### Screening crystals of two elements by elastic constant C11

In this exercise, the elastic constant C11 of 9 crystals of two elements is calculated one at a time with r2SCAN+SOC in VASP 6.6.1 until one comes within 8 GPa of 107 GPa.

From earlier calculations, the volume per atom is already known for each candidate:

| candidate | structure | volume per atom (Å³) |
|---|---|---|
| InF3 | ReO3 type | 17.80 |
| InN | rock salt | 12.67 |
| InAs | wurtzite | 28.47 |
| YSb | rock salt | 29.94 |
| Si3As4 | P-43m | 21.59 |
| Ge3As4 | P-43m | 23.32 |
| ScIn3 | Cu3Au type | 22.71 |
| ScF3 | ReO3 type | 16.51 |
| AlN | rock salt | 8.21 |

Among crystals of two elements, earlier results show that a larger volume per atom mostly goes with a lower elastic constant C11. We use this to choose the next candidate. We start with Ge3As4. Its elastic constant C11 comes out as 92 GPa. Since the result is too low, we pick a crystal with a smaller volume per atom, namely Si3As4 (21.59 Å³), and get 112 GPa. Here the search ends, since this is the crystal we wanted.